### Finding the share of As replaced by P at which InAs (zinc blende) reaches a target lattice parameter a

I search for the share of As replaced by P that brings the lattice parameter a of InAs (zinc blende) to 5.975 Å ± 0.010 Å, calculating with LDA in the unnamed plane-wave code. Runs are available at 0, 25, 50, 75 and 100 % and at no other settings.

I start at 0 % and obtain 6.028 Å. My first run used the setting at one end of the range, and its result came out too high. That leaves only settings on one side, so I ran 50 % next, which gives 5.925 Å. Fitting a straight line to the last two runs, I expect the target near 26 %. The run at 25 %, the nearest option, gives 5.977 Å. This result lies within the tolerance of the target, and I stop after three runs.